Here the target is a Fermi velocity of 3.968 ×10⁵ m/s for V (bcc), within 0.010 ×10⁵ m/s, and the quantity we vary is the pressure. Calculations are done with PBE in Quantum ESPRESSO. Keep in mind that calculations are available only at 0, 2.5, 5, 7.5 and 10 GPa, so the answer has to be one of these settings.

The calculation at 0 GPa comes out at 3.914 ×10⁵ m/s. A value that is too low at an extreme setting leaves only one direction open. Accordingly, 5 GPa was examined next, and it gave 4.029 ×10⁵ m/s. Fitting a straight line to the last two results suggests 2.3 GPa. Rounding to the nearest available setting, we run 2.5 GPa and get 3.972 ×10⁵ m/s. The result lies within the tolerance, and we are done.